## NbC (rock salt): thickness of a film with (001) faces required for a target work function

The thickness of a film with (001) faces is sought at which NbC (rock salt) has a work function of 3.34 eV, within 0.02 eV, using calculations with PBE in Quantum ESPRESSO. Calculations are available only at 4.5, 9, 13.4 and 17.9 Å.

A first calculation at 13.4 Å gives 3.64 eV. The value is too high, but one run cannot show the direction. A second run at 17.9 Å gives 3.67 eV. The step moved away from the target. On the other side, at 4.5 Å, the result is 3.33 eV. The search thus ends after three runs, the target of 3.34 eV being met within the tolerance.